# Locating the biaxial strain in the (111) plane at which CsKTeCl6 (F-43m) reaches a target volume per atom

The question here is at which biaxial strain in the (111) plane the volume per atom of CsKTeCl6 (F-43m) reaches 32.5 Å³, within 0.1 Å³. We answer it with PET-MAD-S 1.6 calculations in UPET 0.3.1. Only the settings 0, +1.5, +3 and +4.5 % can be computed, and the search is restricted to these values.

Our starting point is 0 %, which gives 30.9 Å³.

The result so far is too low, and stretching a crystal usually gives it more volume. On that basis the search continues with +3 %, which returns 32.2 Å³.

We need to go further in the same direction, and +4.5 % gives 32.9 Å³.

The search ends without a match. The target of 32.5 Å³ falls between the results for +3 % and +4.5 %, which are neighbours among the available settings, yet both miss it by more than the tolerance. Of the two, +3 % comes closest at 32.2 Å³. Interpolating linearly, the target would be reached at about +3.6 %.